## A target mean nearest-neighbour distance among crystals of space group Cmmm

Among 16 crystals of space group Cmmm, find one with a mean nearest-neighbour distance of 2.1447 Å to within 0.0300 Å. Each candidate needs its own SevenNet-0 calculation in SevenNet 0.13.0. The mean atomic mass of each candidate is known in advance. Here it is.

```
candidate    mean atomic mass (u)
MoSiO4                       31.3
Al8CuIr2Ru                   63.7
In2CuAu                     122.5
MoTe2O9                      41.3
HfVO4                        48.9
ZnCd2Co6Si3                  60.7
MnFeNi6                      57.9
LaZnNiSi                     72.8
KLiTa2O6                     50.4
Co3IrSi8                     49.5
YAl7N8                       24.4
Mn2InB2                      49.3
Fe2Ni9Pt                     69.6
ZrHfCo4Ni4                   74.0
MnCo2Pd5                     88.1
ZnPt3O6                      74.7
```

In crystals of space group Cmmm, mean atomic mass and mean nearest-neighbour distance mostly move together. Those with a higher mean atomic mass tend to have a larger mean nearest-neighbour distance. We choose with this in mind. First up is MoSiO4, with a result of 1.8354 Å. The value falls short. We choose ZnCd2Co6Si3 next, since its mean atomic mass, 60.7 u, is higher. It gives 2.4217 Å. The last two results, joined by a straight line, point to a mean atomic mass of roughly 46.8 u. Next: HfVO4 (48.9 u), result 1.9826 Å. A straight line through the last two results puts the target at a mean atomic mass of about 53.3 u. Of the candidates left, KLiTa2O6 comes nearest, at 50.4 u, and it gave 2.1395 Å. That is the crystal we wanted. It took four runs.